Which of 8 crystals with the cubic Laves structure has a Sommerfeld coefficient of 5.873 mJ/(K²·mol of atoms), to within 0.300 mJ/(K²·mol of atoms)? I answer it with PBEsol+DMFT in w2dynamics 1.1.5 on the bands of Quantum ESPRESSO 7.5, one candidate after another. Before these calculations, PBEsol serves to relax the crystal structures. The DMFT results are for the paramagnetic state at 600 K. From earlier calculations, the candidates have the following values of maximum instantaneous d-shell moment.

| candidate | max. instantaneous moment of a d shell (μB) |
|---|---|
| NbCo2 | 1.75 |
| YCo2 | 1.48 |
| TaV2 | 1.86 |
| YNi2 | 1.02 |
| TaCo2 | 1.48 |
| YFe2 | 2.09 |
| HfFe2 | 1.93 |
| HfMo2 | 1.76 |

Among crystals with the cubic Laves structure, a larger maximum instantaneous d-shell moment mostly goes with a larger Sommerfeld coefficient, according to earlier results. That guides which candidate I try.

1. The first candidate is HfFe2, with a Sommerfeld coefficient of 9.274 mJ/(K²·mol of atoms).
2. Since the result lies above the target, I pick NbCo2, whose maximum instantaneous d-shell moment is smaller at 1.75 μB. It gives 4.350 mJ/(K²·mol of atoms).
3. Since the result lies below the target, I pick TaV2, whose maximum instantaneous d-shell moment is larger at 1.86 μB. It gives 5.598 mJ/(K²·mol of atoms).

That is within the tolerance, so this is the crystal the search was for.